For LuAlO3 (P6_3/mmc), the minimum direct gap is to be brought to 3.99 eV, within 0.02 eV, by choosing the pressure. Calculations with PBEsol in the unnamed plane-wave code at different settings settle the question. Here the available settings are -2, -1, 0, 0.3, 1.5, 3, 5, 7.5 and 10 GPa, and results exist for no others.

The first run, at 0 GPa, gives 3.78 eV.

The value is below the target, but one run alone does not show the direction, so we try −1 GPa next and obtain 3.75 eV.

A straight line through the last two runs reaches the target at about 7.00 GPa. The nearest available setting is 7.5 GPa, which gives 3.98 eV.

Since this lies within the tolerance of the target value, we stop here, having made three runs in total.